### Setting the biaxial strain in the (001) plane to match a wanted in-plane stress for YFeCu (Imma)

At what biaxial strain in the (001) plane does YFeCu (Imma) reach an in-plane stress of -1.231 GPa, to within 0.200 GPa? To find out, we run CHGNet 0.3.0 calculations in the chgnet package at several settings. The set of settings that can be run is fixed to -2, -1, +1 and +2 %.

The first run, at +1 %, gives 1.044 GPa. We know that more stretching needs more tensile stress. With the current value too high, the workflow steps to -2 % and obtains -1.601 GPa. With the target bracketed by -2 % and +1 %, we pick -1 % from the range between them and obtain -0.780 GPa. This search finishes without a setting inside the tolerance. The target of -1.231 GPa sits between the results of the neighbouring settings -2 % and -1 %. The better of the two is -2 %, giving -1.601 GPa, and a straight line between them meets the target at roughly -1.5 %.